The question is simple to state: what pressure gives ZrAg (P4/nmm) a c-axis Drude plasma energy of 4.276 eV, to within 0.020 eV? Calculations with r2SCAN in the unnamed plane-wave code provide the answer. The settings at which I am able to carry out runs are 0, 3, 6, 9 and 12 GPa.

I begin at 0 GPa, which gives 4.179 eV. At the extreme setting I started from, the result was too low. With just one direction left open, 6 GPa is next, and it gives 4.390 eV. A linear estimate based on the last two runs gives about 2.8 GPa. Since 3 GPa is the nearest setting available, I run it and find 4.290 eV. With this I have reached 4.276 eV within the tolerance, after three runs in all.